Searching among crystals that contain oxygen for a given effective electron mass

There are 9 crystals that contain oxygen to choose from. We want one whose effective electron mass is 0.713 mₑ, within 0.020 mₑ, and we calculate one candidate at a time with LDA in GPAW 26.7.0. The atomic positions and cell shapes had already been relaxed with PBE. The present calculations start from those structures. The band gap of each candidate has been calculated before. These results are collected below.

| candidate | band gap (eV) |
|---|---|
| NaCuO (P4/mmm) | 0.34 |
| Mg4SiSnO8 (F-43m) | 2.87 |
| Si2GeSnO8 (P1) | 2.94 |
| Ba4ZrHf2TiO12 (I4mm) | 2.55 |
| MgSc6HfO12 (C2) | 3.72 |
| SiGe2SnO8 (P-1) | 1.17 |
| ZrHfO4 (P-4m2) | 4.15 |
| SrHfAl2O6 (P-3m1) | 2.61 |
| Mg2ZrSiO6 (R3) | 4.56 |

In earlier results for crystals that contain oxygen, crystals with a larger band gap mostly show a larger effective electron mass. The choice of candidate follows this trend. The first candidate is ZrHfO4, which gives 0.829 mₑ. Too high. To bring the value down, we move to a smaller band gap. The next candidate is MgSc6HfO12 with 3.72 eV, and it gives 0.722 mₑ. That value is near enough to the target, and we stop here with this crystal.